### Finding the strain along [001] under uniaxial stress at which CoNi3 (I4/mmm) reaches a wanted mean nearest-neighbour distance

Using MACE with MACE-MPA-0, we search for the strain along [001] under uniaxial stress at which the mean nearest-neighbour distance of CoNi3 (I4/mmm) equals 2.478 Å, allowing 0.001 Å. Runs can be performed at 0, +1, +2 and +3 %, but not at any intermediate setting.

The first calculation, at 0 %, yields 2.493 Å. The first run used an end setting of the range and gave a value that is too high, so only settings on one side remain. We therefore continue with +1 %, which gives 2.486 Å.

The last two runs suggest, on a straight line, a setting of about +2.1 %. We use +2 % and get 2.478 Å. This lies within the tolerance, which completes the search.